The goal is the strain along [0001] under uniaxial stress that brings the volume per atom of MgCN2 (R-3m) to 11.19 Å³, with a tolerance of 0.01 Å³. The runs use PET-OMat-S in UPET 0.3.1. Our setup supports runs at -3, -2, -1 and 0 % only.

A first run at −1 % returns 11.16 Å³. The value so far is too low. Since stretching a crystal usually gives it more volume, the search moves to 0 %, which gives 11.19 Å³. This lies within the tolerance of the target, so the search ends here.